## Control of the strain along [010] under uniaxial stress to set the transverse strain of TaNbW2 (P2/m)

We determine the strain along [010] under uniaxial stress at which the transverse strain of TaNbW2 (P2/m) reaches -0.6 % within 0.1 %, using PBE calculations in VASP. Calculations are available only at the following settings: -3, -1.5, +1.5 and +3 %.

Starting at +3 %, the calculation returns -1.1 %.

It is known that a crystal that is stretched in one direction usually shrinks across it. As the value so far is too low, the search moves to +1.5 %, which gives -0.6 %.

As this is within tolerance of the target value, no further runs are needed.